This memo sets out a search among 17 crystals that contain germanium for a minimum direct gap of 2.7 eV within 0.1 eV, calculating one candidate at a time with PBE in the unnamed code. For guidance, the mean atomic mass of each candidate, already known, is tabulated below.

| candidate | mean atomic mass (u) |
|---|---|
| Si3Ge5 (P3m1) | 55.9 |
| Si7Ge (Pmm2) | 33.7 |
| K2Na2GeSe4 (Fddd) | 57.0 |
| Zr2HfGeO8 (Pmm2) | 46.8 |
| ZnCdGe2O4 (Cm) | 48.4 |
| SiGe3 (C2/m) | 61.5 |
| SrCaGe (Pnma) | 66.8 |
| Zn4SiGeSn2O12 (R3) | 39.6 |
| Si5Ge (P3m1) | 35.5 |
| Zn6GeO7 (C2/m) | 41.2 |
| HfGeO4 (P2_1/c) | 52.5 |
| HfSiGeSnO8 (Cm) | 43.8 |
| Sc2GeTe2S2 (I-4m2) | 68.8 |
| SiGeO4 (P2_1/c) | 27.5 |
| Ge2CO6 (C222) | 28.1 |
| Zr2HfGeS8 (Pmm2) | 57.5 |
| Ge3Sn3N8 (P-6) | 49.0 |

In crystals that contain germanium, earlier calculations show the minimum direct gap tending to be smaller when the mean atomic mass is higher. Candidates are chosen with this in mind.

We began with Zr2HfGeO8, which gives 1.0 eV.

This is below the target, so a crystal with a lower mean atomic mass was chosen next: SiGeO4, whose mean atomic mass is 27.5 u. It gives 2.7 eV.

That identifies the crystal sought. The search is complete after two runs.